**Pressure as a control parameter for the mean nearest-neighbour distance of LiTa2HO6 (R3)**

Calculations at the r2SCAN level with the unnamed plane-wave code were used to find the pressure for which the mean nearest-neighbour distance of LiTa2HO6 (R3) equals 1.72 Å to within 0.01 Å. Only the settings 0, 5, 10 and 20 GPa could be sampled in the calculations.

A value of 1.76 Å resulted from the initial run at 0 GPa.

The value obtained so far was too high. Since pressure usually brings the atoms closer together, the search moved to 10 GPa, which gave 1.72 Å. This result agrees with the target within the tolerance, so that no further runs were required.